Sought here is the share of S replaced by Se that gives Li2S (antifluorite) a volume per atom of 17.25 Å³ within 0.10 Å³. The values come from PBEsol in VASP. At settings other than 0, 25, 50, 75 and 100 %, no runs can be done.

A first calculation at 25 % returns 15.66 Å³.

With the value below target and no direction yet known, a run at 0 % follows and yields 15.06 Å³.

From the last two results, a straight line suggests roughly 91 %. The nearest choice is 100 %, which gives 17.53 Å³.

Since 25 % and 100 % bracket the target, 75 % is tried next and yields 16.89 Å³.

Closest to the target of 17.25 Å³ is 100 %, at 17.53 Å³, but it still lies outside the tolerance, as does the other neighbouring setting. The two settings, 75 % and 100 %, bracket the target. A straight line between their results meets it at about 89 %.